Here we search for the biaxial strain in the (0001) plane at which the static permittivity of GaAlN2 (P3m1) equals 9.90 to within 0.06, using PBEsol in the unnamed code. We can only run the calculation at -3, -1.5, 0, +1.5 and +3 %.

We start at +3 %, which gives 10.26.

A first run at the outermost setting gave a value that was too high. The only way to go from there is toward the other end, so we tried 0 % next and got 9.52.

A linear estimate based on the last two runs gives about +1.5 %. The closest available choice is +1.5 %, which yields 9.86.

That is inside the tolerance for a target of 9.90, so we stop after three runs.